**Finding the biaxial strain in the (110) plane that gives Si (diamond) the wanted mean nearest-neighbour distance**

For Si (diamond), the biaxial strain in the (110) plane is varied until the mean nearest-neighbour distance is 2.364 Å within 0.001 Å. Each run is an LDA calculation in GPAW. Possible settings: 0, +1.2, +2.4 and +3.6 % only.

Starting at +1.2 %: 2.348 Å. Stretching a crystal usually moves its atoms apart. With the current value too low, that points to +2.4 %, which gives 2.356 Å. Drawing a straight line through the last two results puts the target near +3.6 %. Next run at +3.6 %, the nearest available, gives 2.364 Å. That meets the target of 2.364 Å: +3.6 % gives 2.364 Å.